## Finding a crystal with a target transverse speed of sound among crystals of three elements

This search targets a transverse speed of sound of 1.39 km/s (within 0.10 km/s) among 9 crystals of three elements. I calculate candidates one by one with revPBE+D3(BJ) in CP2K 2026.2. For each candidate, earlier calculations provide the mean nearest-neighbour distance, which I list below.

```
candidate                   mean nearest-neighbour distance (Å)
InAlSb2 (P-4m2)                                           2.697
AlInO3 (R32)                                              1.976
ZnGeP2 (I-42d)                                            2.323
CsPbBr3 (cubic perovskite)                                3.228
MgCdO2 (P4/mmm)                                           2.276
AgTeSe2 (I4/mmm)                                          2.818
B3SbP2 (Imm2)                                             1.974
Cd4Te3Se (P-43m)                                          2.720
Al3As2P (P3m1)                                            2.385
```

I guide the selection by a trend seen in earlier results for crystals of three elements: a larger mean nearest-neighbour distance mostly comes with a lower transverse speed of sound.

ZnGeP2 is calculated first and gives 3.52 km/s. Too high. A crystal with a larger mean nearest-neighbour distance comes next, namely AgTeSe2 at 2.818 Å, which gives 2.02 km/s. With the result above the target, I move to CsPbBr3, whose mean nearest-neighbour distance of 3.228 Å is larger. The calculation gives 1.45 km/s. This crystal matches the target of 1.39 km/s within the tolerance, so it is the one I was looking for. The search took three runs.